For LuAuGe (P6_3mc), I searched for the strain along [0001] under uniaxial stress that gives a volume per atom of 20.311 Å³ within 0.010 Å³, using PBE in VASP 6.6.1. There are no runs outside -1, -0.5, 0, +0.5 and +1 %, so intermediate settings cannot be checked.

First run, at 0 %: 20.438 Å³. The value so far is too high. Since stretching a crystal usually gives it more volume, the next setting to try is −0.5 %, which gives 20.378 Å³.

A straight line through the last two runs hits the target at about −1.06 %. The nearest available setting is −1 %, which gives 20.317 Å³. This meets the target within the tolerance. Total: three runs.